Biaxial strain in the (010) plane as a control on the mean nearest-neighbour distance of Al2O3 (Pna2_1)

At which biaxial strain in the (010) plane does the mean nearest-neighbour distance of Al2O3 (Pna2_1) come to 1.814 Å, within 0.001 Å? Calculations with PBE in VASP are used to answer this. The available settings were limited to -2.4, -1.2, 0, +1.2 and +2.4 %.

With the setting at -2.4 %, the first result is 1.801 Å.

So far the result is too low, and because stretching a crystal usually moves its atoms apart, the search moves to -1.2 %. There the calculation gives 1.808 Å.

The last two runs, joined by a straight line, point to about -0.2 %. The run is made at 0 %, the nearest available setting, with a result of 1.814 Å.

With this value inside the tolerance, the search stops after three runs.